Elastic constant C12 across crystals that contain indium: a search for a target value

The target is an elastic constant C12 of 113.1 GPa, with a tolerance of 3.0 GPa. We compute candidates from 12 crystals that contain indium one after the other, using PET-OMAD-S in UPET.

Before the search starts, we list the mean nearest-neighbour distance of each candidate from earlier calculations.

```
candidate	mean nearest-neighbour distance (Å)
In2B3N5 (R3m)	1.6860
ScIn2N3 (P-3m1)	2.2829
Li2InCd (F-43m)	2.8807
AlIn3Sb3P (P3m1)	2.6652
Al3InP4 (P-4m2)	2.3932
Ga3In2As4P (R3m)	2.4593
YSc2In3N6 (P3m1)	2.2955
In2AuSn2 (I4/mmm)	3.1055
GaInAs2 (P-4m2)	2.5144
AlIn4As3N2 (R3m)	2.3302
Sc3In2N5 (I4/mmm)	2.2320
ZnInPTe (R3m)	2.4601
```

Among crystals that contain indium, a larger mean nearest-neighbour distance has mostly gone together with a lower elastic constant C12 in earlier results, and the search makes use of this.

We begin with Al3InP4 and find 36.4 GPa. This is too low, so we take a crystal with a smaller mean nearest-neighbour distance next: In2B3N5, whose mean nearest-neighbour distance is 1.6860 Å. It gives 196.6 GPa. The result lies above the target. We move to a larger mean nearest-neighbour distance and choose ScIn2N3 (2.2829 Å), which yields 111.9 GPa. This crystal is the one the search looks for, and the search ends after three runs.